Here the task is to find the biaxial strain in the (110) plane that brings the mean nearest-neighbour distance of KIn2PC (P4mm) to 2.4997 Å, with a tolerance of 0.0010 Å. The runs are done with PBE in VASP. The runs I have available cover -2.25, -1.5, -0.75 and 0 % and nothing in between.

My first calculation is at 0 %. It gives 2.5229 Å. I have a value that is too high. Because stretching a crystal usually moves its atoms apart, the next setting to try is -0.75 %, and it yields 2.5149 Å. If the value changed linearly, the target would be reached at about -2.18 %. The closest available setting is -2.25 %. It gives 2.4991 Å. This is near enough to 2.4997 Å, and the search is finished.